The goal is an ionisation energy of 6.124 eV, with a tolerance of 0.050 eV. We go through 11 films with (11-20) faces one at a time and calculate the ionisation energy with revPBE+D3(BJ) in CP2K. All calculations use structures relaxed beforehand with PBEsol.

The table below collects the band gap of the candidates from earlier calculations.

| candidate | crystal structure | film | band gap (eV) |
|---|---|---|---|
| MgZnCd2S4(11-20) | P3m1 | 8.0 Å | 2.40 |
| AlGa2In2P5(11-20) | R3m | 7.9 Å | 1.41 |
| Al5SbAs4(11-20) | R3m | 8.2 Å | 0.96 |
| Li2SnN2(11-20) | P-3m1 | 6.5 Å | 0.80 |
| NaBiS2(11-20) | R-3m | 8.0 Å | 1.88 |
| MgO(11-20) | wurtzite | 9.9 Å | 3.11 |
| LaLuCO(11-20) | R3m | 3.6 Å | 0.42 |
| AlCuTe2(11-20) | P3m1 | 6.4 Å | 0.23 |
| ZnSiN2(11-20) | P3m1 | 7.6 Å | 1.15 |
| GaIn3AsN3(11-20) | P3m1 | 3.6 Å | 1.47 |
| AlGaSbP(11-20) | R3m | 8.2 Å | 0.98 |

The choice follows a trend in earlier results for films with (11-20) faces: where the band gap is larger, the ionisation energy is mostly higher as well.

The search begins with GaIn3AsN3(11-20). Its ionisation energy comes out at 5.289 eV. Since the value is too low, the next choice is MgZnCd2S4(11-20), with a larger band gap of 2.40 eV. The calculation returns 6.116 eV. This meets the target of 6.124 eV, and the search stops after two runs.